**Biaxial strain in the (001) plane as a control on the mean nearest-neighbour distance of AlCdAgTe3 (Cm)**

The task is to find the biaxial strain in the (001) plane at which AlCdAgTe3 (Cm) has a mean nearest-neighbour distance of 2.6807 Å, to within 0.0008 Å. The calculations use PET-MAD-S 1.6 in UPET. The calculations can be set up for the following settings and no others: -0.8, 0, +0.8 and +1.6 %.

At 0 %, the first calculation yields 2.6752 Å.

So far the result is too low. We know that stretching a crystal usually moves its atoms apart. This points to +1.6 % as the next setting, which gives 2.6861 Å.

The linear estimate from the last two runs is about +0.81 %. We use the closest setting, +0.8 %, and get 2.6808 Å.

The deviation from the target of 2.6807 Å is within the tolerance, so no further runs are needed.